### Screening of crystals of space group I-4m2 for a chosen value of the formation energy

Among 10 crystals of space group I-4m2, I look for a formation energy of −0.51 eV/atom within 0.03 eV/atom. Each candidate is calculated in turn with PBEsol in VASP 6.6.1. I start from the mean nearest-neighbour distance values of the candidates, known from earlier calculations and collected in the following table.

```
candidate   mean nearest-neighbour distance (Å)
HfCoPdSi2                                2.4154
Zn4CdSe3S2                               2.4007
Zn5TeS4                                  2.3639
Bi2AsSeCl                                2.9779
Ti2NiSi                                  2.5396
NbGa2Ru                                  2.7373
Cu2AgRu                                  2.6467
Al2AgAsSe2                               2.4627
CuAg2Sn                                  2.8581
In3As2P                                  2.5974
```

For crystals of space group I-4m2, earlier results indicate that the formation energy is mostly higher where the mean nearest-neighbour distance is larger. This guides my choice.

1. A first calculation for Zn5TeS4 yields −0.69 eV/atom.
2. Too low. A crystal with a larger mean nearest-neighbour distance comes next, namely Al2AgAsSe2 at 2.4627 Å, which gives −0.50 eV/atom.

This crystal matches the target of −0.51 eV/atom within the tolerance, so it is the one I was looking for. The search took two runs.